This experiment searches 9 crystals that contain magnesium for a width of the top valence band of 2.30 eV, allowing 0.08 eV either way. Each candidate is calculated separately with PBE, using the unnamed plane-wave code.

Before the search starts, the shortest interatomic distance of the candidates is already available from earlier calculations. The values are collected here.

| candidate | shortest distance (Å) |
|---|---|
| MgF2 (rutile) | 2.017 |
| KMgF3 (cubic perovskite) | 2.027 |
| MgTe (zinc blende) | 2.819 |
| MgAl2O4 (spinel) | 1.938 |
| Mg2Ge (antifluorite) | 2.780 |
| MgO (rock salt) | 2.127 |
| MgSe (rock salt) | 2.754 |
| Mg3Sb2 (P-3m1) | 2.847 |
| MgS (rock salt) | 2.615 |

For crystals that contain magnesium, earlier results suggest that the shortest interatomic distance and the width of the top valence band mostly rise together. Candidates with a larger shortest interatomic distance are therefore expected to have a larger width of the top valence band. Starting with KMgF3, the calculated width of the top valence band is 0.52 eV. The value is too low, so the search turns to a larger shortest interatomic distance: Mg2Ge, at 2.780 Å, gives 2.65 eV. Joining the last two results by a straight line gives a shortest interatomic distance of roughly 2.656 Å for the target. The nearest candidate left is MgS (2.615 Å), and it gives 2.31 eV. The deviation is within the tolerance. The crystal sought has therefore been found after three runs.